Using the unnamed code with r2SCAN+D3(BJ), I determine which of 14 crystals that contain antimony has an effective electron mass of 0.379 mₑ, to within 0.020 mₑ, by calculating one candidate after another.

From earlier calculations I already have the band gap for every candidate:

```
candidate           band gap (eV)
BiSbTe2S (R3m)              0.354
BiSbTe3 (Cm)                0.495
BiSbSe3 (C2/m)              0.714
AlGa2In3Sb6 (C2)            0.416
Sb6Te4Se4S (Cm)             0.385
Ta3SbO10 (Pmm2)             2.107
Al2Ga2GeSb2Te (C2)          1.008
B6Sb5P (P31m)               0.936
Bi2Sb2Te5Se (Pm)            0.403
BiSbTe3 (P2/m)              0.485
Bi4Sb2Te9 (C2/m)            0.604
BiSbS2I2 (Pmn2_1)           1.912
Ca2TaSbO6 (I4/m)            1.758
AlGa3GeSb2Te (Cm)           0.615
```

Among crystals that contain antimony, a larger band gap has mostly gone with a larger effective electron mass in earlier results. I let this guide my choice.

I start with Bi2Sb2Te5Se. Its effective electron mass comes out as 0.113 mₑ.

Since the result falls short of the target, I choose Al2Ga2GeSb2Te, with a larger band gap of 1.008 eV. It yields 0.165 mₑ.

With the result below the target, I go to a larger band gap and calculate BiSbS2I2 (1.912 eV). It gives 0.379 mₑ.

The result is close enough to 0.379 mₑ, so this crystal is my answer.